I search 13 crystals of space group P4/mmm for a volume per atom of 9.19 Å³, within 1.00 Å³, calculating each candidate in turn with revPBE+D3(BJ) in CP2K. The table below lists the mean atomic mass of each candidate, which is already known.

| candidate | mean atomic mass (u) |
|---|---|
| Rb2SnPbCl6 | 71 |
| Cs2LiBiBr6 | 96 |
| Cs2LiInCl6 | 60 |
| CsPbI2Br | 135 |
| BaCa2PbO | 88 |
| Ba2SbI | 131 |
| InPbO2 | 89 |
| MgSnS2 | 52 |
| ZnAg | 87 |
| MgZnO2 | 30 |
| MgPbS2 | 74 |
| Ba2CaPbO | 108 |
| Rb2SnPbBr6 | 98 |

Earlier results for crystals of space group P4/mmm show that those with a higher mean atomic mass mostly have a larger volume per atom. I use this to choose the next candidate.

For Ba2CaPbO, the first candidate, the volume per atom comes out as 30.20 Å³. Too high, so I move to a lower mean atomic mass and pick Cs2LiInCl6 (60 u). The result is 29.41 Å³. The result is above the target. Next is MgZnO2, with a lower mean atomic mass of 30 u, which gives 9.68 Å³. The result lies within the tolerance, so this crystal is the one sought.